### On the strain along the line at right angles to a shortest lattice vector under uniaxial stress required for a given electron affinity of InS (single layer)

This problem asks for the strain along the line at right angles to a shortest lattice vector under uniaxial stress that brings the electron affinity of InS (single layer) to 4.55 eV, within 0.01 eV. Each run is a PBEsol+D3(BJ) calculation in GPAW. The geometries used here come from a relaxation carried out beforehand with PBE. Runs are possible at -1.6, -0.8, 0, +0.8 and +1.6 %, and at no intermediate or other setting.

A first run is made at 0 %. It gives 4.61 eV. The result lies above the target, and one run alone does not indicate the direction of change. A second run at +1.6 % gives 4.68 eV.

Taking the last two runs and assuming a straight line, the target is expected near -1.37 %. The nearest possible setting is -1.6 %, and it gives 4.55 eV. This result is acceptable within the tolerance, which ends the search.